# Tuning the transverse strain of Co3Rh (P-6m2) by strain along [0001] under uniaxial stress

Calculations with PBEsol, performed in GPAW 26.7.0, are used to determine the strain along [0001] under uniaxial stress at which the transverse strain of Co3Rh (P-6m2) equals 0.234 % to within 0.020 %. Within this study, a crystal can be evaluated at -1, -0.5, +0.5 and +1 % only.

The first run, at +1 %, gives -0.216 %.

The result up to this point is too low. Given that a crystal that is stretched in one direction usually shrinks across it, the setting -0.5 % is examined next. It gives 0.113 %.

A linear estimate from the two latest runs gives approximately -1.05 %. The nearest available setting is -1 %, where the result is 0.232 %.

The target of 0.234 % is thereby met within the tolerance, and the search stops here.